**Electron affinity of Li2HCl (R-3m) as a function of thickness of a film with (11-20) faces**

The search determines the thickness of a film with (11-20) faces at which the electron affinity of Li2HCl (R-3m) reaches 1.429 eV to within 0.005 eV, using r2SCAN calculations in the unnamed code. Results are available solely for 5, 8.3, 11.6 and 15 Å.

The first run, at 8.3 Å, gives 1.366 eV.

The value is too low, and one run does not show which way to go, so 15 Å is tried next: 1.431 eV.

This meets the target within the tolerance and concludes the search.